Finding the thickness of a hydrogen-capped film with (110) faces at which SiGe (zinc blende) reaches a target minimum direct gap

The task is to find the thickness of a hydrogen-capped film with (110) faces at which SiGe (zinc blende) has a minimum direct gap of 2.14 eV, to within 0.06 eV. Calculations with HSEsol, performed in VASP, provide the answer. Before the present calculations, all structures were relaxed with PBEsol. The setup permits calculations at 3.9, 5.9, 7.9 and 9.8 Å, and no other values can be chosen.

The run at 9.8 Å serves as a starting point and gives 1.65 eV. An extreme setting was tried first. Its result falls short of the target, which leaves settings on one side only. Next: 5.9 Å, with 2.15 eV. The result falls within the tolerance, and the search stops after two runs.